The mean nearest-neighbour distance of NbWSe2S2 (single layer) is to reach 2.4811 Å within 0.0008 Å. The biaxial strain in its plane needed is found by calculations with PET-OMat-S in UPET. Only the settings -0.75, 0, +0.75 and +1.5 % are available for runs.

Starting at +1.5 %, the result is 2.4964 Å. It is known that stretching a crystal usually moves its atoms apart. With the value too high, this favours +0.75 %, which gives 2.4909 Å.

By a straight line through the last two runs, the target lies at about -0.59 %. Run at -0.75 %, the nearest available: 2.4811 Å. That matches 2.4811 Å within tolerance, and the search stops here, after three runs.